Candidates from 9 crystals of space group P-62m are calculated one by one with PBE0@PBE in GPAW until one has a band gap of 3.67 eV within 0.30 eV. Prior to these calculations, the structures were relaxed with PBE. Each candidate's mean atomic mass, already known, is listed in the table.

```
candidate	mean atomic mass (u)
Mg4PBr5	53
NaSrP	47
SrBPF10	25
PbBPF10	34
Mg4PI5	76
Mg4PCl5	31
NaO	19
BaBPF10	28
CaBPF10	21
```

Previous results for crystals of space group P-62m link a higher mean atomic mass mostly to a smaller band gap, and the choice is based on this.

1. SrBPF10 comes first and gives 10.52 eV.
2. The value exceeds the target, so Mg4PBr5, with a higher mean atomic mass of 53 u, comes next and gives 3.50 eV.

It is thus the crystal sought, identified after two runs.